Among 9 crystals that contain sulfur, we look for a bulk modulus of 42.7 GPa within 1.0 GPa, computing each candidate with r2SCAN+rVV10 in the unnamed code.

Earlier calculations give the volume per atom for every candidate, as the following table shows.

| candidate | structure | volume per atom (Å³) |
|---|---|---|
| Pt2SeSO2 | Pm | 14.6 |
| CS2 | Pa-3 | 26.0 |
| WMoSe2S2 | P3m1 | 19.3 |
| ZrSeS | P3m1 | 24.2 |
| ZnHgSeS | P3m1 | 23.9 |
| GaInS2 | P6_3mc | 23.9 |
| ZrHf2TiS8 | P2/m | 21.8 |
| SiPbS4 | P-4m2 | 23.8 |
| Zr2SeS3 | P3m1 | 23.5 |

Among crystals that contain sulfur, a larger volume per atom has mostly gone together with a lower bulk modulus in earlier results, and the search makes use of this. Candidate one is ZrSeS, which yields 35.8 GPa. To raise the result, we pick Zr2SeS3, whose volume per atom is smaller at 23.5 Å³. The calculation gives 36.6 GPa. The last two results define a line that meets the target at a volume per atom of roughly 18.2 Å³. We choose WMoSe2S2, with 19.3 Å³, and get 54.8 GPa. Drawing a straight line through the last two results, we expect the target at a volume per atom of about 22.1 Å³. The nearest candidate left is ZrHf2TiS8 (21.8 Å³), which yields 39.0 GPa. We end the search after four runs with no crystal found. Applied to the values obtained, the rule that guides the search requires a volume per atom between 19.3 Å³ and 21.8 Å³. All untried candidates lie outside this window. The closest value is ZrHf2TiS8's, 39.0 GPa.